GaInN2 (P3m1): mean nearest-neighbour distance as controlled by strain along [0001] under uniaxial stress

Target: a mean nearest-neighbour distance of 1.9913 Å ± 0.0009 Å for GaInN2 (P3m1). The setting varied is strain along [0001] under uniaxial stress, and each run is an AM05 calculation in Quantum ESPRESSO 7.5. The available settings are limited to -1.2, 0, +1.2 and +2.4 %.

Run 1 is at +2.4 % and gives 2.0089 Å.

The value so far is too high. Since stretching a crystal usually moves its atoms apart, the next run used +1.2 %, which gave 2.0025 Å.

On a straight-line estimate the target falls at about -0.9 %, so the next run is at the nearest setting, -1.2 %. It gives 1.9916 Å.

This is within the tolerance of the target, so the search ends here.

Below is a complete list of the runs described in this section, in chronological order.

| strain (%) | mean nearest-neighbour distance (Å) |
|---|---|
| 2.4 | 2.0089 |
| 1.2 | 2.0025 |
| -1.2 | 1.9916 |